Worked example: tuning the lattice parameter b of In7Au4Sb (Amm2) through the pressure

For In7Au4Sb (Amm2), we look for the pressure at which the lattice parameter b comes to 9.3048 Å, allowing a deviation of 0.0080 Å. Each run uses PBEsol in GPAW. Calculations are available only at the following settings: 0, 1, 2, 3 and 4 GPa.

Starting at 1 GPa, the calculation yields 9.2628 Å.

Physics tells us that pressure usually shortens the lattice parameters. With the current value too low, the search moves to 0 GPa, which gives 9.3067 Å.

We have reached the target of 9.3048 Å within the tolerance, so we stop.